Locating the share of Ti replaced by Nb at which TiC (rock salt) reaches a set density of states near the Fermi level

The aim is to find the share of Ti replaced by Nb at which TiC (rock salt) has a density of states near the Fermi level of 0.303 states/eV per atom, to within 0.020 states/eV per atom. Calculations use PBEsol in the unnamed code. Runs are possible only at 0, 25, 75 and 100 %, so the answer is limited to these settings.

The first run, at 0 %, gives 0.159 states/eV per atom. Run one was made at the edge of the available settings. Its value was too low, which leaves settings on one side only. Setting 75 % comes next and gives 0.341 states/eV per atom. With the target bracketed by 0 % and 75 %, we choose 25 % in between and obtain 0.247 states/eV per atom. No setting meets the tolerance. The target of 0.303 states/eV per atom lies between the results for 25 % and 75 %, which are neighbouring settings, but neither is close enough. The nearer one is 75 %, with 0.341 states/eV per atom. A straight line between the two results reaches the target at about 55 %.